For Ca3LiMgB3N6 (R-3m), the biaxial strain in the (0001) plane was sought at which the mean nearest-neighbour distance equals 1.726 Å to within 0.001 Å, using the unnamed code with PBEsol. Calculations are available only at 0, +1.2, +2.4 and +3.6 %.

The first setting tested was 0 %, giving 1.718 Å. Because stretching a crystal usually moves its atoms apart, a result that is too low indicates on which side the next setting lies. +2.4 % was therefore run, giving 1.726 Å. The target of 1.726 Å is thereby met within the tolerance, and the search was stopped.